**Matching a target maximum zone-centre phonon frequency without LO shift within a set of crystals of space group I4/mmm**

We searched 8 crystals of space group I4/mmm for a maximum zone-centre phonon frequency without LO shift of 148.7 cm⁻¹ (within 10.0 cm⁻¹). The maximum zone-centre phonon frequency without LO shift of each candidate was computed in turn with AM05 in VASP. We start from the mean atomic mass, known in advance for all candidates:

```
candidate	mean atomic mass (u)
TaNi2Si2	70.90
Bi2SeO2	105.79
WSi2	80.00
Ca2SiO4	24.61
Sr2SiO4	38.19
NbNi2Si2	53.29
K2MgH4	15.22
InAu2	169.59
```

For crystals of space group I4/mmm, earlier results indicate that the maximum zone-centre phonon frequency without LO shift is mostly lower where the mean atomic mass is higher. We rely on this when choosing candidates.

For Ca2SiO4, the first candidate, we obtain 737.6 cm⁻¹. The result exceeds the target, which points to a higher mean atomic mass. We therefore take Bi2SeO2 (105.79 u) and obtain 441.0 cm⁻¹. Since the value is too high, the next candidate should have a higher mean atomic mass. We chose InAu2, with 169.59 u, and found 151.0 cm⁻¹. That result lies within the tolerance, which makes this crystal the one sought. The search took three runs in total.